### Tuning CuAgS (Pnma) to a target effective hole mass by way of the strain along [010] under uniaxial stress

The question is at which strain along [010] under uniaxial stress the effective hole mass of CuAgS (Pnma) comes to 0.516 mₑ, within 0.003 mₑ. It is settled by PBE calculations run in VASP 6.6.1. Runs are possible only at 0, +0.5, +1 and +1.5 %.

At +1 % the result is 0.527 mₑ. That is too high, and one run does not show which way to go, so a second run is made at 0 %. It gives 0.509 mₑ.

Following a straight line through the last two runs, about +0.39 % should hit the target. At +0.5 %, the nearest setting available, the result is 0.517 mₑ. Target reached within the tolerance after three runs, so no further runs are needed.